**Matching a wanted formation energy across crystals that contain cadmium**

Among 12 crystals that contain cadmium, the aim is to find a crystal with a formation energy of −0.43 eV/atom, within 0.05 eV/atom. Each candidate is calculated in turn, using r2SCAN in GPAW.

Each candidate's mean atomic mass is already known and serves as a guide. The values are listed below.

| candidate | structure | mean atomic mass (u) |
|---|---|---|
| Zn3CdSeS3 | R3m | 60.5 |
| Cd4Te2SeS | Pm | 102.0 |
| ZnCdHgTe3 | Cm | 126.9 |
| Cd4SeS3 | P3m1 | 78.1 |
| CdHgAs4 | F222 | 102.1 |
| Zn2CdO3 | P3m1 | 48.5 |
| ZnCd3Se2S2 | Cm | 78.1 |
| Cd3Pb3Se4S2 | P4mm | 111.6 |
| BaSrCd4As4 | P-3m1 | 97.4 |
| Zn2CdO3 | I4/mmm | 48.5 |
| Cd2PbTe2Se | Cm | 127.7 |
| CaZn10Cd | P6/mmm | 67.2 |

For crystals that contain cadmium, a higher mean atomic mass has mostly been found together with a higher formation energy in earlier results. The search uses this to decide which candidate to calculate next.

1. The first calculation, for BaSrCd4As4, yields −0.79 eV/atom.
2. With the last result too low, ZnCdHgTe3 is chosen next for its higher mean atomic mass of 126.9 u. Its calculation gives −0.45 eV/atom.

With this value the crystal meets the requirement, and no further candidates need to be calculated.